The task was to identify which of 14 oxygen-doped crystals has a change in volume per atom of 1.41 % within 0.10 %. The change in volume per atom was computed successively for individual candidates with PBE in Quantum ESPRESSO. The following table gives the distance to the site's neighbours of the candidates, taken from earlier calculations.

<table>
<tr><th>candidate</th><th>crystal structure</th><th>defect</th><th>mean distance to neighbours (Å)</th></tr>
<tr><td>Cs4HI2F</td><td>Cmmm</td><td>O-doped, cell of 32 atoms</td><td>3.034</td></tr>
<tr><td>MoN</td><td>WC type</td><td>O-doped, cell of 36 atoms</td><td>2.288</td></tr>
<tr><td>AlGa5P3N3</td><td>P3m1</td><td>O-doped, cell of 36 atoms</td><td>2.226</td></tr>
<tr><td>GaN</td><td>zinc blende</td><td>O-doped, cell of 32 atoms</td><td>2.057</td></tr>
<tr><td>Zr3Ge3N8</td><td>R3</td><td>O-doped, cell of 28 atoms</td><td>2.079</td></tr>
<tr><td>MgSnP2</td><td>P3m1</td><td>O-doped, cell of 36 atoms</td><td>2.360</td></tr>
<tr><td>YSc4N5</td><td>R-3m</td><td>O-doped, cell of 30 atoms</td><td>2.326</td></tr>
<tr><td>Ti2NbN3</td><td>P-3m1</td><td>O-doped, cell of 24 atoms</td><td>2.229</td></tr>
<tr><td>Ca3PbF8</td><td>Cmmm</td><td>O-doped, cell of 24 atoms</td><td>2.662</td></tr>
<tr><td>Sc3In2N5</td><td>C2/m</td><td>O-doped, cell of 30 atoms</td><td>2.362</td></tr>
<tr><td>Sr2BrN</td><td>R-3m</td><td>O-doped, cell of 28 atoms</td><td>2.676</td></tr>
<tr><td>Sc5AlN6</td><td>C2/m</td><td>O-doped, cell of 24 atoms</td><td>2.271</td></tr>
<tr><td>ZnGeN2</td><td>R3m</td><td>O-doped, cell of 28 atoms</td><td>2.122</td></tr>
<tr><td>Al3PN2</td><td>P3m1</td><td>O-doped, cell of 24 atoms</td><td>2.060</td></tr>
</table>

Earlier results for oxygen-doped crystals show that those with a larger distance to the site's neighbours mostly have a smaller change in volume per atom. This trend was used to guide the choice among the candidates. The search started with O-doped YSc4N5, whose change in volume per atom comes out as -0.29 %. The value lies below the target. The next candidate, O-doped GaN, has a smaller distance to the site's neighbours of 2.057 Å and gives 1.42 %. This crystal thus satisfies the target of 1.41 % within the tolerance and is the one sought.